Finding the share of P replaced by As at which AlP (zinc blende) reaches a set volume per atom

Using PBE in VASP 6.6.1, I search for the share of P replaced by As that gives AlP (zinc blende) a volume per atom of 20.9 Å³, with a tolerance of 0.1 Å³. Only the following settings can be used for a run: 0, 25, 50, 75 and 100 %.

At 100 %, the first calculation yields 23.5 Å³. Because the first run, at the end of the range, gave a value that was too high, I could only move in one direction. I chose 50 % and obtained 22.1 Å³. The straight line through the last two results crosses the target at about 7 %. At the nearest setting, 0 %, I get 20.9 Å³. That is within the tolerance, so the search stops here.